This work finds, by PBEsol calculations with GPAW, the pressure for which the density of Sn (Pm-3m) equals 7.542 g/cm³ to within 0.040 g/cm³. We considered exclusively the values 0, 2, 4 and 8 GPa.

A first calculation at 0 GPa returns 7.111 g/cm³. At this stage the result is too low. It is known that pressure raises the density. The search therefore moves to 2 GPa, which yields 7.350 g/cm³. From a straight line through the two latest results, the target lies near 3.6 GPa. We use 4 GPa, the closest setting, and obtain 7.564 g/cm³. Agreement with the target of 7.542 g/cm³ is within the tolerance, which concludes the search after three runs.